VMnSbAs (P3m1): matching a target density of states near the Fermi level by varying the pressure

The question was at which pressure the density of states near the Fermi level of VMnSbAs (P3m1) reached 0.79 states/eV per atom, within 0.01 states/eV per atom. We answered it with PBEsol calculations in VASP. The available settings were 0, 2, 4 and 6 GPa. No others could be used.

We started at 0 GPa. The result was 0.75 states/eV per atom. The first run sat at the edge of the available settings, and its value came out too low. That left one side to search. 4 GPa came next and gave 0.83 states/eV per atom.

We drew a straight line through the last two results. It hit the target near 2.0 GPa. We ran the closest setting, 2 GPa, and got 0.79 states/eV per atom. This lay within the tolerance of the target, so we stopped.